Target: a minimum direct gap of 1.31 eV (within 0.10 eV) among 12 crystals that contain barium. Candidates are calculated one at a time with PBEsol using VASP. Earlier calculations give the formation energy of each candidate, listed below.

\begin{tabular}{lrr}
\hline
candidate & structure & formation energy (eV/atom) \\
\hline
BaAlPO3F2 & P-62c & -2.5212 \\
BaSrSn & half-Heusler & -0.5883 \\
Ba2Zr7O16 & R-3 & -3.4677 \\
Ba2LaTaO6 & Pmm2 & -3.0729 \\
BaSrBi4O12 & P2/m & -1.4493 \\
Ba3SrTi2O8 & Amm2 & -3.1370 \\
Ba2CdSe3 & Pnma & -1.5970 \\
Ba3TiAl2O8 & Cm & -2.9202 \\
BaTiCO & P3m1 & -1.1753 \\
BaGaGeH & P3m1 & -0.5645 \\
Ba2SbPO6 & Fm-3m & -2.2317 \\
Ba10P5Br4Cl & R-3m & -1.6286 \\
\hline
\end{tabular}

In earlier results for crystals that contain barium, those whose formation energy is higher mostly have a smaller minimum direct gap. The selection follows this rule, restricted to crystals that contain barium.

First candidate: Ba2CdSe3, giving 1.63 eV. The result exceeds the target. Next is BaSrBi4O12, whose formation energy is higher at -1.4493 eV/atom, and it gives 1.44 eV. The next candidate, BaTiCO, has a higher formation energy of -1.1753 eV/atom and gives 1.27 eV. With this result the crystal meets the target of 1.31 eV, after three runs in all.